The question is which of 10 crystals of space group Pm-3m that contain hydrogen has a band gap of 2.20 eV, within 0.10 eV. To answer it, the band gap is calculated with PBEsol in GPAW, one candidate after the other.

Below, the mean nearest-neighbour distance of each candidate is given as found in earlier calculations.

| candidate | mean nearest-neighbour distance (Å) |
|---|---|
| CsRb3H4 | 3.01 |
| CoNi3H4 | 1.83 |
| Na3LiH4 | 2.31 |
| Na4H3F | 2.37 |
| Cs3TeH | 3.13 |
| Lu3TiH8 | 1.99 |
| KNa3H4 | 2.52 |
| AlFe3H | 1.98 |
| K3NaH4 | 2.71 |
| LuTi3H8 | 1.93 |

Within crystals of space group Pm-3m that contain hydrogen, those with a larger mean nearest-neighbour distance have mostly shown a larger band gap in earlier results, and this guides the search.

The first candidate is AlFe3H, and its band gap comes out as 0.00 eV. Since the value is too low, we turn to K3NaH4, with a larger mean nearest-neighbour distance of 2.71 Å. The result is 2.05 eV. This is too low, so a crystal with a larger mean nearest-neighbour distance is tried next: CsRb3H4, whose mean nearest-neighbour distance is 3.01 Å. It gives 2.23 eV. The result is close enough to 2.20 eV, so this crystal is the one the search was looking for.